Which of 8 sheets that contain boron has an ionisation energy of 5.94 eV, to within 0.03 eV? To answer this, the ionisation energy is calculated for individual candidates in turn, using LDA in Quantum ESPRESSO.

The table below lists the mean nearest-neighbour distance of each candidate, as known from earlier calculations.

```
candidate                form  mean nearest-neighbour distance (Å)
B2AsN            single layer                                 1.58
AlBN2            single layer                                 1.53
BAs                  2 layers                                 1.93
InB2N3           single layer                                 1.55
BSb              single layer                                 2.12
BN         parallel, B over B                                 1.44
B2SbN            single layer                                 1.64
BP               single layer                                 1.84
```

Within sheets that contain boron, earlier results show a lower ionisation energy for most of those with a larger mean nearest-neighbour distance. This serves as a guide in choosing among the candidates.

Starting with B2SbN, the calculation yields an ionisation energy of 4.71 eV. With the result too low, a candidate with a smaller mean nearest-neighbour distance is selected, namely BN at 1.44 Å. It yields 5.93 eV. The search is therefore complete, with this crystal as the result after two runs.